### A crystal with the wanted mean nearest-neighbour distance among crystals of space group P4/nmm that contain sulfur

The task is to find, among 8 crystals of space group P4/nmm that contain sulfur, one with a mean nearest-neighbour distance of 2.583 Å within 0.010 Å. The mean nearest-neighbour distance is calculated with r2SCAN+rVV10 in VASP 6.6.1, candidate by candidate.

For guidance, the table gives the mean atomic mass of every candidate, already known.

```
candidate,mean atomic mass (u)
LuHS,69
HfSiS,80
Pb2SeS,131
PbS,120
MgSnS2,52
LaHS,57
SnS,75
Cd2SeS,84
```

In earlier results for crystals of space group P4/nmm that contain sulfur, the mean nearest-neighbour distance is mostly larger where the mean atomic mass is higher. This is used to pick candidates.

1. We start with LaHS. Its mean nearest-neighbour distance comes out as 2.642 Å.
2. Too high. We move to a lower mean atomic mass and take MgSnS2 (52 u), which gives 2.581 Å.

This crystal fits the target within tolerance, so the search stops here.